### Finding the biaxial strain in the (0001) plane that gives MnSe (NiAs type) a chosen strain normal to the plane

Our goal: tune the biaxial strain in the (0001) plane until the strain normal to the plane of MnSe (NiAs type) comes to −1.424 %, to within 0.100 %. Each run is a PBE calculation done in GPAW. The list of possible settings is short: -2, -1, +1 and +2 %. Nothing outside that list can be run.

The first run is at +1 %, and it gives −0.724 %. The value so far is too high. We know that a crystal that is stretched in a plane usually gets thinner across it, so the next setting should be on the side this points to. That is +2 %, and it gives −1.433 %. This result is close enough to the target of −1.424 %, which ends the search. Interpolating between the runs, the value of exactly −1.424 % would sit at about +1.99 %.